### Target minimum direct gap of WSeS (P-3m1) and the corresponding number of layers

Calculations with LDA in SIESTA 5.4.2 were used to find the number of layers at which WSeS (P-3m1) attains a minimum direct gap of 1.826 eV, within 0.030 eV. Prior to these calculations, the structures were relaxed with PBE+D3(BJ). Runs are restricted to the settings 1, 2, 3 and 4 layers.

The calculation at 3 layers, the first of the series, gave 1.331 eV.

As the value was too low and the direction of change was not yet known, a second run was made at 4 layers. It gave 1.328 eV.

The last step went in the wrong direction, so the next run was made on the other side, at 2 layers. It gave 1.332 eV.

The last step went in the right direction but not far enough, so the next run was made further on, at 1 layer. It gave 1.845 eV.

This lies within the tolerance, and the search was ended after four runs.